A series of PBE calculations with CP2K was used to identify the pressure at which the lattice parameter c of HfSiC2 (R3m) comes to 16.5303 Å, within 0.0100 Å. Calculations are available only at the following settings: 0, 3, 6 and 9 GPa.

We began at 6 GPa, which yields 16.5925 Å.

Because pressure usually shortens the lattice parameters, a value that is too high indicates on which side the target lies. The next run was therefore made at 9 GPa and yielded 16.5247 Å. With the target of 16.5303 Å reproduced within the tolerance, the search is complete.